The task is to find, among 9 boron-doped crystals that contain sulfur, a crystal whose change in volume per atom is -1.777 %. A deviation of 0.100 % is allowed. The calculations use MACE-MPA-0 in MACE 0.3.16, one crystal after another.

Each candidate's distance to the site's neighbours is known from earlier calculations and is shown in the table.

```
candidate      crystal structure                                                               defect  mean distance to neighbours (Å)
Ni2SeS                     P-6m2                                            B-doped, cell of 36 atoms                             2.03
Nb4PC2S                    P-6m2  B-doped, +2.4% biaxial strain in the (0001) plane, cell of 32 atoms                             2.28
Nb2CS                   P6_3/mmc                                            B-doped, cell of 32 atoms                             2.24
Zn3Hg3Te2Se3S               P31m                                            B-doped, cell of 36 atoms                             2.22
GeS2                        Fdd2                                            B-doped, cell of 36 atoms                             1.94
ZnS                  zinc blende                                            B-doped, cell of 54 atoms                             1.99
SiGeS4                       I-4                                            B-doped, cell of 30 atoms                             1.94
Zr2CS                   P6_3/mmc                                            B-doped, cell of 32 atoms                             2.37
ZnAlGaS4                     I-4                                            B-doped, cell of 35 atoms                             1.98
```

Among boron-doped crystals that contain sulfur, a larger distance to the site's neighbours mostly goes with a larger change in volume per atom. This is known from earlier results, and it guides our choice.

1. For B-doped SiGeS4, the first candidate, we get -2.882 %.
2. The value is below the target. The next candidate should have a larger distance to the site's neighbours. We take B-doped Ni2SeS, whose distance to the site's neighbours is 2.03 Å. The result is -1.718 %.

This crystal is the one we were looking for.